# Tuning the Debye temperature of Cd2SiGeP4 (I-4) through the share of P replaced by As

For Cd2SiGeP4 (I-4), we look for the share of P replaced by As that brings the Debye temperature to 320.80 K, allowing a tolerance of 4.00 K. Each run is a PET-OMAD-S calculation in UPET. The settings open to us are limited to 0, 25, 50, 75 and 100 %, so only these can be considered.

We start with 50 % and obtain 298.93 K. The value is below the target. With only one run we cannot yet tell the direction, so we try 0 % next, which gives 342.74 K.

By a linear estimate through the last two runs, the target lies near 25 %. The run at 25 %, the nearest available setting, gives 320.08 K. The result is within the tolerance of the target value, so no further runs are needed. In total the search took three runs.